Reaching a chosen density in In4SbAs2P (Cm) by adjusting the biaxial strain in the (001) plane

Using GPAW at the PBEsol level, we search for the biaxial strain in the (001) plane that brings the density of In4SbAs2P (Cm) to 5.553 g/cm³ within 0.009 g/cm³. The accessible settings are limited to -2.25, -1.5, -0.75 and 0 %.

At 0 %, the initial calculation yields 5.492 g/cm³. The value so far is too low. Since stretching a crystal usually lowers its density, the next run uses −0.75 % and gives 5.536 g/cm³. Further along, at −1.5 %, the result is 5.582 g/cm³. No setting meets the tolerance. The target of 5.553 g/cm³ lies between the results for the neighbouring settings −1.5 % and −0.75 %, yet neither is close enough. The closest is −0.75 %, with 5.536 g/cm³. A straight line between the two results reaches the target at about −1.03 %.

All runs described above are listed below in the order in which they were performed.

| strain (%) | density (g/cm³) |
|---|---|
| 0 | 5.492 |
| −0.75 | 5.536 |
| −1.5 | 5.582 |